Among 12 crystals of space group P-62m, the one with a Young's modulus of 74 GPa, within 10 GPa, was sought by calculating one candidate after another with PBE in the unnamed plane-wave code.

The following table gathers the mean nearest-neighbour distance of the candidates, taken from earlier calculations.

```
candidate    mean nearest-neighbour distance (Å)
Mg6Si2B                                   2.6383
Zr12MnNiTe4                               2.8117
LaInAu                                    3.0378
LaMgTl                                    3.1542
ZrHf2Ta3N6                                2.2245
Ta2WN3                                    2.0629
Ni6Sn2C                                   2.2759
LiMgP                                     2.5632
K4GeCS6                                   2.3706
TaNb5N6                                   2.2303
ZrTa2N3                                   2.1561
PdPtSi                                    2.4578
```

Earlier results for crystals of space group P-62m show that those with a larger mean nearest-neighbour distance mostly have a lower Young's modulus, and this guided the choice of candidates. Starting with LiMgP, the calculation yields 105 GPa. Since the result lies above the target, the next candidate has a larger mean nearest-neighbour distance. It is Mg6Si2B, at 2.6383 Å, and it gives 102 GPa. Being too high, the result leads to Zr12MnNiTe4, a candidate with a larger mean nearest-neighbour distance of 2.8117 Å. Its calculation gives 151 GPa. Against the expected trend, the result for Zr12MnNiTe4 lies further from the target, a sign that more than the mean nearest-neighbour distance matters. The search proceeds. Since the result lies above the target, the next candidate has a larger mean nearest-neighbour distance. It is LaInAu, at 3.0378 Å, and it gives 80 GPa. This is the crystal the search was looking for, so no further candidates were examined.